The question here is which of 11 films that contain manganese has a maximum atomic spin moment of 4.191 μB, within 0.100 μB, with the maximum atomic spin moment calculated for one candidate at a time at the LDA level in SIESTA. Structural relaxation preceded the calculations and was performed with PBE.

Earlier calculations provide the density of states near the Fermi level for every candidate, as summarised below.

```
candidate,crystal structure,film,DOS within 0.2 eV of the Fermi level (states/eV per atom)
MnNi2Sn(110),Heusler,6.4 Å,0.62
MnFeNi2(100),I-4m2,7.1 Å,1.12
Mn3BP2(100),–,"8 Å, B at the surface",0.76
Nb5Mn3Fe2(010),–,"11 Å, Fe at the surface",1.10
MnPt3(111),Cu3Au type,9.1 Å,1.05
NbMn(010),–,"11 Å, Mn at the surface",1.16
Mn2GaSi(100),Pmn2_1,3.8 Å,0.86
Mn3Sn(0001),P6_3/mmc,4.3 Å,1.33
MnCrTe2(110),P4/mmm,11.5 Å,0.56
MnAlAu2(110),Heusler,9.0 Å,0.49
Nb5V2Mn3(010),–,"11 Å, V at the surface",1.17
```

Earlier results for films that contain manganese point to a common trend: where the density of states near the Fermi level is higher, the maximum atomic spin moment is mostly smaller. This relation guided the choice of candidates. Beginning with MnFeNi2(100), one obtains a maximum atomic spin moment of 3.929 μB. Since the target is undershot, the next candidate is Nb5Mn3Fe2(010), whose density of states near the Fermi level is lower at 1.10 states/eV per atom, and it returns 1.415 μB. With Nb5Mn3Fe2(010) the search moves away from the target, which indicates that the density of states near the Fermi level alone does not decide the outcome. Because the last value is too low, MnAlAu2(110) is chosen next for its lower density of states near the Fermi level of 0.49 states/eV per atom, yielding 4.122 μB. As this result meets the target within the tolerance, this crystal is the one being looked for, and the search was complete after three runs.